### Tuning the mean nearest-neighbour distance of SiGeN2O (Cc) by strain along [100] under uniaxial stress

To see at which strain along [100] under uniaxial stress SiGeN2O (Cc) attains a mean nearest-neighbour distance of 1.712 Å, within 0.001 Å, we run a sequence of calculations with PBE in VASP. We should keep in mind that runs can only be made at the following settings: -2, -1, 0, +1 and +2 %.

The first calculation is done at 0 %. It gives 1.707 Å. The value so far is too low. Since stretching a crystal usually moves its atoms apart, the next setting should lie on the side this indicates, and so we take +2 %, which gives 1.712 Å. The result is close enough to the target of 1.712 Å, and no further runs are needed.